**Screening crystals that contain arsenic by bulk modulus**

Which of the 8 crystals that contain arsenic has a bulk modulus of 70.9 GPa, within 2.0 GPa, is found by calculating candidates in turn with MACE-MPA-0 in MACE 0.3.16. From earlier calculations, the mean nearest-neighbour distance of every candidate is known. The values are:

| candidate | structure | mean nearest-neighbour distance (Å) |
|---|---|---|
| AlSb3As2P2 | Pm | 2.56 |
| MgSnAs2 | I-42d | 2.64 |
| Sr6Li2SbAsO12 | R-3 | 2.12 |
| MgHgGe2As4 | I-4 | 2.53 |
| AlGa3In2AsP5 | Cm | 2.43 |
| Ga2In4Sb2AsP3 | Cm | 2.55 |
| Al6AsP5 | P3m1 | 2.38 |
| RbMg2AsSe | I-4m2 | 2.69 |

In earlier results for crystals that contain arsenic, the mean nearest-neighbour distance and the bulk modulus mostly move in opposite directions: a larger mean nearest-neighbour distance, a lower bulk modulus. This trend guides the search among the candidates.

1. The first candidate is AlSb3As2P2. Its bulk modulus comes out at 42.1 GPa.
2. The last result is too low, so the next candidate has a smaller mean nearest-neighbour distance: Al6AsP5, with 2.38 Å. It gives 94.4 GPa.
3. From the last two results, a straight line places the target near a mean nearest-neighbour distance of 2.46 Å. Nearest among those left: AlGa3In2AsP5 (2.43 Å). Result: 74.6 GPa.
4. Too high. Next is a crystal with a larger mean nearest-neighbour distance, namely MgHgGe2As4 (2.53 Å), which gives 52.3 GPa.

The search ends without a match. From the results so far and the rule that guided the search, the wanted crystal should have a mean nearest-neighbour distance between 2.43 Å and 2.53 Å, but none of the untried candidates falls in that interval. The closest result was that of AlGa3In2AsP5, at 74.6 GPa.